**The minimum direct gap of SiO2 (P3_221) and the thickness of a film with (0001) faces that delivers it**

Calculations with PBE0@PBE, run in GPAW, are used to find the thickness of a film with (0001) faces that brings the minimum direct gap of SiO2 (P3_221) to 6.61 eV, allowing 0.01 eV either way. Each structure had first been relaxed with r2SCAN, a separate method from that used for the calculations themselves. The choice is limited, as the calculations can be carried out only at 5.5, 7.3, 9.1 and 10.9 Å.

At 5.5 Å, the starting point, the result is 6.39 eV. The search began at an extreme setting, and the result came out too low. That leaves settings on one side only. Trying 9.1 Å next gives 6.56 eV. The last step went the right way but not far enough, so the next run is at 10.9 Å, further on. It gives 6.61 eV. Close enough to the target of 6.61 eV, that result ends the search.